The aim is to find the biaxial strain in the (001) plane at which the minimum direct gap of Y2O3 (Ia-3) reaches 4.082 eV, to within 0.007 eV. This is answered with PBEsol calculations in CP2K 2026.2. Prior to these calculations, all structures had been relaxed using r2SCAN. Only the settings -1.2, 0, +1.2 and +2.4 % are available for these runs.

The search begins at +1.2 %, where the value is 3.964 eV. This is below the target, and a single run does not show which way to move, so a second run is made at 0 %. It gives 4.063 eV. Continuing in the same direction, since the last step did not go far enough, a run at -1.2 % gives 4.080 eV. With this the target of 4.082 eV is met to within tolerance, and no further runs are needed.